Search among crystals that contain cadmium for a specified band gap

For 10 crystals that contain cadmium, the task is to find one whose band gap equals 1.8 eV within 0.1 eV, by calculating the band gap of single candidates in GPAW with GLLB-SC. The crystal structures used here had previously been relaxed with PBE.

For guidance, the mean atomic mass of every candidate, known in advance, is tabulated below.

| candidate | structure | mean atomic mass (u) |
|---|---|---|
| CdPbTeSe | Pmm2 | 131.5 |
| Zn3CdO4 | Amm2 | 46.6 |
| Cd4Se3S | P-43m | 89.8 |
| CdZnS2 | P-4m2 | 60.5 |
| CdF2 | rutile | 50.1 |
| MgZn2CdS4 | P3m1 | 49.5 |
| CdAs | Pbca | 93.7 |
| CdSe | wurtzite | 95.7 |
| MgCdTeS | R3m | 74.1 |
| Cd4SeS3 | P3m1 | 78.1 |

In earlier results for crystals that contain cadmium, the mean atomic mass and the band gap mostly move in opposite directions: a higher mean atomic mass goes with a smaller band gap. This trend is used in selecting the next candidate. Starting with CdSe, a value of 1.4 eV was obtained. To bring the value up, the next pick had a lower mean atomic mass. It was Cd4Se3S, whose mean atomic mass was 89.8 u, and the result was 1.5 eV. Joining the last two results by a straight line, the target corresponds to a mean atomic mass of approximately 72.1 u. The calculation for MgCdTeS, the nearest remaining candidate at 74.1 u, gave 2.0 eV. A straight line through the last two results put the target at a mean atomic mass of about 80.4 u. Of the remaining candidates, Cd4SeS3 came nearest (78.1 u) and gave 1.7 eV. The target of 1.8 eV is thereby met within the tolerance, and this crystal is identified as the one sought.